The question here is which of 8 crystals of 5 elements has a degree of spin polarisation near the Fermi level of 88 %, within 2 %. We calculate the degree of spin polarisation near the Fermi level one candidate at a time with PBE in GPAW.

To guide the choice we have the mean atomic mass for all candidates, as listed here.

```
candidate            mean atomic mass (u)
BaSrCrBiSe6 (F-43m)                 95.98
LaTiRuSnO6 (F-43m)                  50.26
BaSrMgReO6 (F-43m)                  53.15
BaSrHfRuO6 (F-43m)                  60.05
BaSrCoNiO5 (Pmmm)                   46.95
Ta2NbV2CrC4 (Pm)                    65.67
SrCaCrBiSe6 (F-43m)                 86.25
SrCaZrFeO6 (F-43m)                  37.08
```

To choose the next candidate, we lean on earlier results for crystals of 5 elements, which show that those with a higher mean atomic mass mostly have a lower degree of spin polarisation near the Fermi level.

The first candidate is SrCaZrFeO6, which gives 100 %. The result exceeds the target, so a higher mean atomic mass is needed. BaSrCoNiO5 has 46.95 u and gives 88 %. We can stop here. BaSrCoNiO5 comes out at 88 %, which is on target, after two runs.